## Screening crystals that contain aluminium for a target minimum direct gap

Question: which of 12 crystals that contain aluminium has a minimum direct gap of 4.02 eV, within 0.10 eV? The minimum direct gap is calculated for one candidate at a time with r2SCAN in VASP. The structures used here were first relaxed with PBEsol. The mean atomic mass is already known for each candidate:

```
candidate     structure  mean atomic mass (u)
Al4GaBN6           P3m1                 22.71
ZnAl2O4          spinel                 26.19
Al2O3              Pbcn                 20.39
Ga3AlAs4            R3m                 66.98
ScAlN2           P4/mmm                 24.99
Al3InO6              R3                 29.18
Sc2AlGaCd2O8         Pm                 38.53
ScAlO3             P3m1                 23.99
Al2GaSb3          I-4m2                 81.49
AlGa3Sb4            R3m                 90.40
Al2GaInN4            Cm                 36.82
Al4InP5             R3m                 37.76
```

Guide for the search: in crystals that contain aluminium, earlier results pair a higher mean atomic mass mostly with a smaller minimum direct gap.

For Al2GaInN4, calculated first, the result is 2.19 eV. Since the value is below the target, Al4GaBN6 follows, with its lower mean atomic mass of 22.71 u. It gives 4.00 eV. This crystal meets the target within tolerance, found after two runs. End of search.